## Searching crystals that contain chlorine for a chosen Debye temperature

Candidate by candidate, PBEsol calculations in VASP test 10 crystals that contain chlorine for a Debye temperature within 3.0 K of 200.7 K. Below, each candidate appears with its known mean atomic mass.

```json
[
  {"candidate": "KClF2", "structure": "R-3m", "mean atomic mass (u)": 28.1},
  {"candidate": "Cs4Br3Cl", "structure": "Im-3m", "mean atomic mass (u)": 100.9},
  {"candidate": "Cs2TeBrCl5", "structure": "I4mm", "mean atomic mass (u)": 72.3},
  {"candidate": "Li2Ag2BrCl3", "structure": "R3m", "mean atomic mass (u)": 52.0},
  {"candidate": "TlCl", "structure": "Cmcm", "mean atomic mass (u)": 119.9},
  {"candidate": "Cs2WCl6", "structure": "Fm-3m", "mean atomic mass (u)": 73.6},
  {"candidate": "Rb3BrCl2", "structure": "P-3m1", "mean atomic mass (u)": 67.9},
  {"candidate": "CuCl", "structure": "wurtzite", "mean atomic mass (u)": 49.5},
  {"candidate": "Cs3MgCl5", "structure": "I4/mcm", "mean atomic mass (u)": 66.7},
  {"candidate": "PbCl2", "structure": "fluorite", "mean atomic mass (u)": 92.7}
]
```

For crystals that contain chlorine, earlier results link the two properties in opposite directions: where the mean atomic mass is higher, the Debye temperature is mostly lower. That pattern steers the search.

1. For KClF2, the first candidate, the calculation returns 208.6 K.
2. That is too high, so we pick a crystal with a higher mean atomic mass: CuCl, with 49.5 u. It gives 199.6 K.

The result meets the target of 200.7 K, so this crystal is the answer.